### Which biaxial strain in the (0001) plane gives Pt2SnS6 (P-3m1) the wanted density

The aim was to find the biaxial strain in the (0001) plane at which the density of Pt2SnS6 (P-3m1) reached 6.81 g/cm³, within 0.01 g/cm³. Calculations with PBE+D3(BJ) in VASP 6.6.1 were used. Runs were possible only at -2, -1, 0, +1 and +2 %.

A first calculation at +2 % returned 6.70 g/cm³.

It is known that stretching a crystal usually lowers its density. Because the current value was too low, 0 % was chosen next. It gave 6.77 g/cm³.

A straight line through the two latest runs gave about -1.1 % for the target, so the next run was at -1 %, the closest available. It gave 6.80 g/cm³.

Target met at -1 %, with 6.80 g/cm³, after three runs.